Biaxial strain in the (100) plane at which BaTiO3 (Amm2) attains the wanted in-plane stress

Sought is the biaxial strain in the (100) plane at which BaTiO3 (Amm2) has an in-plane stress of -3.52 GPa, within 0.30 GPa. Calculations with PBE in Quantum ESPRESSO are used. The settings available for runs are limited to -2.4, -1.2, +1.2 and +2.4 %.

The first run, at +1.2 %, gives 1.22 GPa.
It is known that more stretching needs more tensile stress. With the current value too high, -2.4 % was therefore chosen next, and -3.68 GPa was obtained.
The target of -3.52 GPa is thus met within the tolerance, and the search is concluded after two runs.